Using biaxial strain in its plane to adjust the mean nearest-neighbour distance of InGeBiTe4 (single layer)

The question is this. At which biaxial strain in its plane does the mean nearest-neighbour distance of InGeBiTe4 (single layer) reach 3.010 Å, within 0.001 Å? We answer it with calculations using SevenNet-l3i5 in SevenNet 0.13.0. Runs can only be made at -1, -0.5, 0, +0.5 and +1 %.

We start at -0.5 %. The result is 2.997 Å. Here the result is too low. Since stretching a crystal usually moves its atoms apart, we can tell where to look rather than guess. The next run uses +0.5 %, and it yields 3.005 Å. Following the straight line through the last two runs leads to about +1.12 %. So the next run is at +1 %, which yields 3.009 Å. The result lies within the tolerance, so no further runs are needed.